## Searching crystals that contain aluminium for one with a wanted maximum zone-centre phonon frequency without LO shift

I looked for a crystal with a maximum zone-centre phonon frequency without LO shift of 459 cm⁻¹, within 30 cm⁻¹, among 15 crystals that contain aluminium, working through them one at a time with PBEsol in VASP. The following table gives the volume per atom of all the candidates, as found in earlier calculations.

| candidate | volume per atom (Å³) |
|---|---|
| AlGaNi2 (Heusler) | 11.77 |
| ScAl (CsCl type) | 18.73 |
| RbAlO2 (Fd-3m) | 16.27 |
| YAlGa2N4 (Pm) | 12.56 |
| AlBN2 (Pmn2_1) | 8.00 |
| Zr3Al3NiCu2 (P-62m) | 15.99 |
| La2AlInO6 (R-3) | 12.33 |
| AlNO4 (P3_221) | 9.82 |
| AlGaIn2Sb4 (R3m) | 31.76 |
| ZnAl2Se4 (I-42m) | 23.42 |
| Sc3AlPb (Pm-3m) | 25.86 |
| Al2Ni (I4/mmm) | 13.14 |
| TiAlIrRu (P4mm) | 13.80 |
| Al3Cu (R-3m) | 14.81 |
| Al2CuAg (P3m1) | 14.98 |

In earlier results for crystals that contain aluminium, the ones with a larger volume per atom mostly have a lower maximum zone-centre phonon frequency without LO shift, so I picked candidates with that in mind.

The search began with RbAlO2, at 942 cm⁻¹. That is too high, so next I took a crystal with a larger volume per atom: Sc3AlPb, whose volume per atom is 25.86 Å³. It gave 443 cm⁻¹. This time the result was 443 cm⁻¹ for Sc3AlPb, close enough to 459 cm⁻¹, and two runs had been enough.